Among 8 crystals of space group P3m1, a crystal with a band gap of 0.4 eV, within 0.1 eV, was sought. Candidates were calculated one after another with G0W0@r2SCAN in VASP. Before these calculations, all structures had been relaxed using HSE06. For all candidates, the mean atomic mass had been known in advance:

| candidate | mean atomic mass (u) |
|---|---|
| GaAlSb2 | 85 |
| AlBAs2 | 47 |
| GaAlAs2 | 62 |
| MgSnPbSe3 | 98 |
| CdS | 72 |
| GaBN2 | 27 |
| AlInSbAs | 85 |
| GaAlP2 | 40 |

Among crystals of space group P3m1, a higher mean atomic mass had mostly gone with a smaller band gap in earlier results, and the candidates were chosen accordingly.

1. The first candidate was AlInSbAs, with a band gap of 0.7 eV.
2. The value lay above the target. MgSnPbSe3, with a higher mean atomic mass of 98 u, was calculated next and gave 0.4 eV.

This crystal met the tolerance, and the search stopped after two runs.